We seek, among 13 silver-doped crystals, a crystal whose substitution energy equals 6.1 eV to within 0.2 eV, calculating the substitution energy of each candidate in turn with VASP 6.6.1 using PBEsol. The table below lists the distance to the site's neighbours of each candidate, taken from earlier calculations.

```
candidate,crystal structure,defect,mean distance to neighbours (Å)
Mg3Al2O6,R3m,"Ag-doped, cell of 44 atoms",2.14
MgGePb2N4,I-4,"Ag-doped, cell of 32 atoms",2.24
CdHg2Se3,P3m1,"Ag-doped, cell of 24 atoms",2.58
GaInPt,half-Heusler,"Ag-doped, cell of 24 atoms",2.69
MgZnSi2O6,R3,"Ag-doped, cell of 40 atoms",2.12
GeSnO4,P-42_1m,"Ag-doped, cell of 24 atoms",2.07
Mg3ZnO4,Pm-3m,"Ag-doped, cell of 32 atoms",2.25
VMn,CsCl type,"Ag-doped, cell of 32 atoms",2.57
Rh,fcc,"Ag-doped, cell of 27 atoms",2.71
CuPt,R-3m,"Ag-doped, cell of 32 atoms",2.69
Ni3Si,Cu3Au type,"Ag-doped, cell of 32 atoms",2.53
ZnAl,WC type,"Ag-doped, cell of 36 atoms",2.81
Cu2HgSnS4,I-42m,"Ag-doped, cell of 32 atoms",2.48
```

Earlier results for silver-doped crystals show that those with a larger distance to the site's neighbours mostly have a lower substitution energy, and this trend guided the choice of candidates.

The first calculation, for Ag-doped VMn, returns 3.1 eV.

Since the target is undershot, the next candidate is Ag-doped MgGePb2N4, whose distance to the site's neighbours is smaller at 2.24 Å, and it returns 3.5 eV.

The value lies below the target, which points to a candidate whose distance to the site's neighbours is smaller. For Ag-doped GeSnO4, with 2.07 Å, the result is 6.2 eV.

As this result meets the target within the tolerance, this crystal is the one being looked for, and the search was complete after three runs.